## Which pressure puts the lattice parameter c of CdSnSe2 (P-6m2) where we want it

To find the pressure that brings the lattice parameter c of CdSnSe2 (P-6m2) to 17.411 Å (within 0.100 Å), I ran a series of r2SCAN+rVV10 calculations with VASP. For this one, runs can be done at 0, 1.5, 3 and 6 GPa and nowhere in between.

Starting at 0 GPa, the run gives 17.711 Å. The value so far is too high. Since pressure usually shortens the lattice parameters, the next setting to try is 1.5 GPa, and that gives 17.200 Å. Between 0 GPa and 1.5 GPa the result passes through 17.411 Å, yet both land outside the tolerance. There is no setting in between to try. Of the two, 1.5 GPa comes closer, giving 17.200 Å. Interpolating linearly, the target would be reached at roughly 0.9 GPa.